**Data for crystals of space group I-4m2 that contain phosphorus: locating a given minimum optical phonon frequency**

Which of 11 crystals of space group I-4m2 that contain phosphorus has a minimum optical phonon frequency of 37.9 cm⁻¹, within 2.0 cm⁻¹? To answer this, the minimum optical phonon frequency is calculated for one candidate at a time with PBE in GPAW 26.7.0.

Known values of mean atomic mass for the candidates are as follows.

```
candidate,mean atomic mass (u)
Al2GaAsP2,43.43
AlIn2As2P,72.91
Al3Sb2P,59.24
YCoCuP2,54.67
In2TlP3,87.82
In3Sb2P,103.16
In3AsP2,80.22
In2BP3,55.56
Al2TlP3,58.54
AlIn2SbP2,73.39
Al3AsP2,36.30
```

Earlier results for crystals of space group I-4m2 that contain phosphorus show that those with a higher mean atomic mass mostly have a lower minimum optical phonon frequency. This trend, which holds for crystals of space group I-4m2 that contain phosphorus, guides the choice of candidates.

First, In2BP3 is calculated, giving a minimum optical phonon frequency of 53.8 cm⁻¹.

The value is too high. A crystal with a higher mean atomic mass is taken next, AlIn2SbP2 (73.39 u), and gives 44.5 cm⁻¹.

A linear estimate based on the last two results puts the required mean atomic mass at about 86.04 u. The nearest candidate left is In2TlP3, with 87.82 u, and the calculation gives 47.1 cm⁻¹.

With In2TlP3 the result moves the wrong way, so the mean atomic mass is only a rough guide. The search continues from here. Since the result exceeds the target, In3Sb2P is chosen next for its higher mean atomic mass of 103.16 u. Its value is 37.5 cm⁻¹.

With 37.5 cm⁻¹, In3Sb2P meets the target of 37.9 cm⁻¹, after four runs.